Our aim is to find the pressure at which BaZrO3 (cubic perovskite) has a minimum direct gap of 4.98 eV, within 0.01 eV. To this end we carry out a series of HSE06 calculations in VASP 6.6.1. The crystal structures used here had been relaxed beforehand with PBE. The calculations, however, can be carried out only at 0, 3, 6 and 9 GPa, so any answer has to come from among these settings.

We begin at 0 GPa, where the calculation yields 4.92 eV. A value that is too low at an end of the range tells us which way to go, since settings exist on one side only. The next step is 3 GPa, and this run gives 4.95 eV. A linear estimate from the last two runs places the target near 6.0 GPa. The nearest setting we can use is 6 GPa, and there the calculation gives 4.98 eV. The result therefore lies close enough to the target of 4.98 eV, and we stop after three runs.

All of the runs described above appear in the table below, which keeps them in the order in which they were made.

| pressure (GPa) | minimum direct gap (eV) |
|---|---|
| 0 | 4.92 |
| 3 | 4.95 |
| 6 | 4.98 |